Searching among crystals that contain tantalum for a given effective electron mass

This search runs through 9 crystals that contain tantalum to find an effective electron mass of 1.27 mₑ, allowing 0.03 mₑ. Calculations with PBE in CP2K 2026.2 are done for one crystal at a time. The crystal structures were relaxed beforehand with PBEsol. The minimum direct gap of each candidate is known from earlier calculations and is listed below.

```
candidate  structure  minimum direct gap (eV)
Ta2Hg2O7       Fd-3m                    1.282
Na2TaNbO6         R3                    2.637
KTa3O8          Pmmn                    3.296
LaTaS2O2        R-3m                    0.604
TaPb2BiO6       Pmm2                    1.619
Li2TaAsO6        R-3                    3.157
LaYTa2O8          C2                    4.098
Y2TaNbO8       P-4m2                    2.454
Na2TaNbO6     P4/mmm                    2.036
```

In earlier results for crystals that contain tantalum, the minimum direct gap and the effective electron mass mostly rise together: a larger minimum direct gap comes with a larger effective electron mass. The search uses this.

1. The first candidate is TaPb2BiO6. Its effective electron mass comes out as 0.54 mₑ.
2. A value below the target calls for a larger minimum direct gap. The choice is LaYTa2O8, whose minimum direct gap is 4.098 eV, and its result is 1.27 mₑ.

The target was 1.27 mₑ. This crystal meets it within the tolerance, so the search stops here.